# Searching crystals that contain cadmium for a target formation energy

The question is which of 9 crystals that contain cadmium has a formation energy of -2.57 eV/atom. A tolerance of 0.06 eV/atom is allowed. Each candidate is calculated one at a time with SevenNet-0+D3(BJ) in SevenNet 0.13.0.

The table below lists the known mean atomic mass of each candidate.

```
candidate,structure,mean atomic mass (u)
Cs2CdSe2O6,R-3m,57
Zn5Cd2Te6S,R3m,96
Mg10ZnCdO12,P-1,26
ZnCd2Te3,Imm2,112
ZnCd2S3,Imm2,64
Zn5CdSe6,Amm2,76
Zn5CdO6,Amm2,45
ZnBe2Cd3Se6,P1,75
CaMgCd2Cl8,P2_1/m,48
```

For crystals that contain cadmium, mean atomic masses and formation energies mostly rise together in earlier results. So a higher mean atomic mass points to a higher formation energy. The choice follows this rule.

1. CaMgCd2Cl8 is calculated first. Its formation energy is -1.78 eV/atom.
2. This is too high. So a crystal with a lower mean atomic mass comes next. That is Mg10ZnCdO12, with a mean atomic mass of 26 u. It gives -2.57 eV/atom.

The result meets -2.57 eV/atom. So this crystal is the answer.